A crystal with a target formation energy among crystals of space group R3m that contain nitrogen

To find which of 10 crystals of space group R3m that contain nitrogen reaches a formation energy of -0.38 eV/atom (within 0.05 eV/atom), I ran PBEsol in Quantum ESPRESSO on one candidate after another. The table below lists the volume per atom of every candidate, as known from earlier calculations.

| candidate | volume per atom (Å³) |
|---|---|
| Ti2InN | 14.0 |
| GaInSbN | 21.4 |
| ScInN2 | 14.8 |
| MgSnN2 | 14.1 |
| Zr3VC2N2 | 11.3 |
| Al2Ga3P4N | 18.4 |
| InBAsN | 14.8 |
| In5Sb4N | 30.5 |
| Sc2AlBN4 | 9.0 |
| GaAlN2 | 10.9 |

Among crystals of space group R3m that contain nitrogen, a larger volume per atom has mostly gone with a higher formation energy in earlier results. I relied on that when picking candidates. I started with In5Sb4N, which gives 0.15 eV/atom. This is too high, so a crystal with a smaller volume per atom is next: GaInSbN, with 21.4 Å³. It gives 0.10 eV/atom. With the value too high, the next candidate is ScInN2, with a smaller volume per atom (14.8 Å³). It yields -0.88 eV/atom. A straight line through the last two results puts the target at a volume per atom of about 18.2 Å³. Of the candidates left, Al2Ga3P4N comes nearest with 18.4 Å³, and it gives -0.40 eV/atom. So this crystal is the answer, after four runs.